# Looking for the biaxial strain in the (001) plane that gives Bi2SeO5 (Aem2) the wanted minimum direct gap

This search looks for the biaxial strain in the (001) plane that brings the minimum direct gap of Bi2SeO5 (Aem2) to 3.017 eV (tolerance 0.009 eV). Calculations use PBE+D3(BJ) in Quantum ESPRESSO. The available settings are limited to -0.8, 0, +0.8 and +1.6 %, and the answer must be sought among these.

First run at 0 %: 2.951 eV. That is too low, and one run doesn't show which way to go, so we tried +1.6 % next. It gives 3.066 eV.

Drawing a straight line through the last two points puts the target near +0.92 %. So next is +0.8 %: 3.011 eV. This falls within the tolerance of the target, and the search ends after three runs.